**Minimum direct gap of Ba2ZrSnO6 (Fm-3m) as a function of pressure**

We want to know the pressure at which Ba2ZrSnO6 (Fm-3m) has a minimum direct gap of 4.246 eV, to within 0.020 eV. The runs below were done with AM05 in Quantum ESPRESSO 7.5. Keep in mind that runs exist for 0, 1.5, 3 and 4.5 GPa only.

The search begins with a run at 4.5 GPa. The result is 4.463 eV.

With the first run at the edge of the range and its value too high, there is just one direction left. We continue with 1.5 GPa and obtain 4.245 eV. That is close enough to the target of 4.246 eV, and the search ends after two runs.